Among 12 crystals of space group Amm2, a crystal with a density of 9.633 g/cm³ ± 0.300 g/cm³ is sought. Candidates are calculated one after another using UPET 0.3.1 at the PET-MAD-S 1.6 level.

Known values of the mean atomic mass for all candidates are given in the following table.

```
candidate   mean atomic mass (u)
Al4SbAsP2                  45.82
MgIn                       69.56
AlGa2InP4                  50.64
VSbO5                      36.10
Ta2NbPO10                  46.13
Y4Al4SiGe3                 59.13
ZrHf3O8                    62.89
Si5C3                      22.06
K8SbP5                     42.10
Pb4Bi2PN                  161.47
Al3SiB5                    18.12
TaNbMoP3                   77.12
```

Among crystals of space group Amm2, a higher mean atomic mass has mostly been found together with a higher density in earlier results, and the search is guided accordingly.

AlGa2InP4 was calculated first and yielded 3.896 g/cm³. Being below the target, the result points to a higher mean atomic mass. For Pb4Bi2PN (mean atomic mass 161.47 u), the calculation gave 9.770 g/cm³. This is within the tolerance of the target, so this crystal is the one sought, and the search was ended after two runs.